At which strain along [001] under uniaxial stress does the band gap of CaCdBr4 (P2/m) reach 2.698 eV, within 0.005 eV? I answer this with LDA calculations in PySCF 2.15.1. I took crystal structures that had already been relaxed with PBE+D3(BJ). Keep in mind that the calculations cover just -3, -1.5, 0, +1.5 and +3 %. Values in between were not computed.

My first run, at 0 %, gives 2.767 eV.
The value is above the target. With a single run I cannot tell the direction, so I try -1.5 % next and get 2.788 eV.
The result moved the wrong way, so I turn around and run at +1.5 %. I get 2.735 eV.
By a straight line through the two most recent points, the target lies at about +3.6 %. At +3 %, the closest setting I can use, I get 2.695 eV.
That meets the target: at +3 %, the result is 2.695 eV, after four runs in total.